### Tuning the density of Zn3BeTe4 (P-43m) by biaxial strain in the (111) plane

Runs with SevenNet-l3i5 in SevenNet search for the biaxial strain in the (111) plane that brings the density of Zn3BeTe4 (P-43m) to 5.330 g/cm³, within 0.010 g/cm³. The available settings are -0.75, 0, +0.75 and +1.5 %, and nothing in between can be run.

The first run, at +1.5 %, gives 5.197 g/cm³.

Because stretching a crystal usually lowers its density, a value that is too low calls for a move toward +0.75 %. There the result is 5.251 g/cm³.

A straight line through the last two runs reaches the target near -0.35 %. The nearest available setting is 0 %, which gives 5.306 g/cm³.

That step moved toward the target, not far enough. A run at -0.75 % yields 5.363 g/cm³.

With -0.75 % and 0 % adjacent and the target of 5.330 g/cm³ between their results, the search can go no further. Each misses the tolerance. The closer one is 0 %, giving 5.306 g/cm³. A line through both results meets the target at about -0.32 %.